I looked for the share of S replaced by Se at which ZrTaW2S8 (Pmm2) has a formation energy of -0.92 eV/atom, allowing 0.01 eV/atom either way, using r2SCAN+D3(BJ) in VASP 6.6.1. Only the settings 0, 12.5, 62.5, 75 and 100 % can be run, and no values in between.

A first run at 62.5 % gave a value of -0.94 eV/atom.

The result is too low, but a single run cannot indicate the direction. A second run at 75 % gave -0.89 eV/atom. Neither 62.5 % nor 75 % gives a result within the tolerance, although these two settings are neighbours and their results lie on either side of -0.92 eV/atom. Of the two, 62.5 % comes closest with -0.94 eV/atom. Interpolating linearly between them would put -0.92 eV/atom at about 67 %.